Here the task is to find, among 12 crystals that contain aluminium, a crystal whose effective hole mass is 1.63 mₑ, with a tolerance of 0.05 mₑ. Each candidate is calculated separately with WC, running SIESTA 5.4.2.

From earlier calculations I already know the minimum direct gap of each candidate:

| candidate | structure | minimum direct gap (eV) |
|---|---|---|
| Sc2AlInO6 | R3 | 3.662 |
| Al3GaSe6 | R3 | 0.748 |
| ScAl3N4 | Pm-3m | 1.961 |
| TaNbAl2O8 | Cm | 3.755 |
| ScAlIn2O6 | C2/m | 1.494 |
| ScAlGaInSe6 | R3 | 0.846 |
| Al4AsP3 | Pm | 1.693 |
| Al6SbAs5 | Cm | 1.042 |
| Al5As3P2 | Imm2 | 1.376 |
| YAl3N4 | Pm-3m | 1.386 |
| Al7Sb2As2P3 | R3m | 0.678 |
| AlCuSe2 | I-42d | 1.019 |

Within crystals that contain aluminium, earlier results point to a trend: the minimum direct gap and the effective hole mass mostly increase together. I choose the next candidate with this in mind.

The first candidate is TaNbAl2O8. It gives 2.73 mₑ.

The result is too high. The next candidate should have a smaller minimum direct gap, so I take ScAl3N4, with 1.961 eV, and obtain 0.42 mₑ.

That is too low, so I turn to a crystal with a larger minimum direct gap: Sc2AlInO6, at 3.662 eV. It gives 1.61 mₑ.

This is near enough to 1.63 mₑ, and I take this crystal as the one sought.